## Locating a crystal with a specified mean nearest-neighbour distance among crystals that contain lead

Among 15 crystals that contain lead, a crystal with a mean nearest-neighbour distance of 1.71 Å, within 0.05 Å, was sought. Candidates were calculated one after another with PET-OMAD-S in UPET.

The following table lists the known mean atomic mass of each candidate.

| candidate | mean atomic mass (u) |
|---|---|
| Sc3AlPb (Pm-3m) | 73.81 |
| ZnPbS2 (P-4m2) | 84.17 |
| Mg2Pb (antifluorite) | 85.27 |
| ZrSnPb2O6 (R3m) | 72.03 |
| Hg3Pb3TeSe2S3 (P31m) | 133.76 |
| Au2PbSbP (Amm2) | 150.77 |
| CaPb3 (Cu3Au type) | 165.42 |
| Ge2SnPbBi4Te10 (P1) | 143.50 |
| SnPbO3 (P4mm) | 74.78 |
| Pb5Te4S (I4/mmm) | 157.85 |
| GaIr2Pb (P-6m2) | 165.34 |
| Ti2SiPbO8 (P3m1) | 38.25 |
| Pd8Ge4SnPb3 (Cm) | 117.64 |
| Ba3PbTe4 (Pm-3m) | 141.20 |
| Pb4Se3S (I4/mmm) | 137.22 |

For crystals that contain lead, a higher mean atomic mass had mostly coincided with a larger mean nearest-neighbour distance in earlier results, so candidates were selected with this in mind.

Starting with CaPb3, the mean nearest-neighbour distance was found to be 3.44 Å. Since the result was too high, the next candidate was chosen with a lower mean atomic mass. This was Ti2SiPbO8 (38.25 u), which gave 1.74 Å. This was the crystal that had been sought, and the search ended there.